Find, with optB88-vdW in SIESTA, the biaxial strain in the (100) plane that gives Al3B5N8 (C2) a band gap of 2.90 eV within 0.01 eV. Structures: relaxed with rev-vdW-DF2 before these calculations. Only the settings -1.5, 0, +1.5 and +3 % are available for runs.

At -1.5 %: 3.07 eV. Since the first run, at an end setting, already gave a value that is too high, only one side is left. Next: 0 %, giving 3.00 eV. Drawing a straight line through the last two results gives roughly +2.1 %. The closest setting, +1.5 %, yields 2.94 eV. A straight line through the last two runs reaches the target near +2.5 %. The nearest available setting, +3 %, gives 2.89 eV. This lies within the tolerance. Done after four runs.